**Which strain along [1-100] under uniaxial stress gives BN (P-6m2) the mean nearest-neighbour distance we want?**

The task is to find the strain along [1-100] under uniaxial stress at which BN (P-6m2) has a mean nearest-neighbour distance of 1.4292 Å, within 0.0020 Å, using r2SCAN+rVV10 calculations in VASP 6.6.1. The calculations can only be run at a fixed set of settings: -4.5, -3, -1.5 and 0 %.

To begin with, a calculation at 0 % yields 1.4446 Å. The result so far is too high, and physics points the way: stretching a crystal usually moves its atoms apart. Moving accordingly to −3 % gives 1.4140 Å. A linear estimate puts the target at about −1.5 %. With −1.5 % as the closest available setting, the calculation returns 1.4288 Å. Close enough: the search is complete.